Crystals of the WC type: selection by density

Which of 14 crystals of the WC type has a density of 16.6 g/cm³ within 0.3 g/cm³? Candidates calculated in turn with LDA using Quantum ESPRESSO.

Mean atomic mass is available for every candidate:

| candidate | mean atomic mass (u) |
|---|---|
| NbN | 53 |
| NbP | 62 |
| InAg | 111 |
| NiMo | 77 |
| BN | 12 |
| CdSe | 96 |
| AuRu | 149 |
| AlRu | 64 |
| TaS | 107 |
| AlP | 29 |
| InN | 64 |
| NbAs | 84 |
| SiC | 20 |
| MgRu | 63 |

Guide for the search: in earlier results for crystals of the WC type, density mostly rises with mean atomic mass, a higher mean atomic mass going with a higher density.

Run 1, InAg: density 9.7 g/cm³. This is too low, so the next candidate has a higher mean atomic mass: AuRu, with 149 u. It gives 16.7 g/cm³. This crystal fits. No further candidates checked.